The aim was to find the pressure at which Ga2InAsP2 (P3m1) attained a band gap of 0.445 eV within 0.020 eV. Calculations were performed with PBEsol in VASP 6.6.1. Only the settings 0, 2, 4 and 6 GPa were available for the calculations.

A first calculation was performed at 0 GPa and yielded 0.193 eV. With the first result too low at an end of the available range, all remaining candidates lay on a single side. 2 GPa was tried next and gave 0.323 eV.

A linear estimate based on the last two runs gave about 3.9 GPa, and the next calculation was made at the nearest setting, 4 GPa. It gave 0.439 eV. This value fell within the tolerance, so the search was concluded after three runs.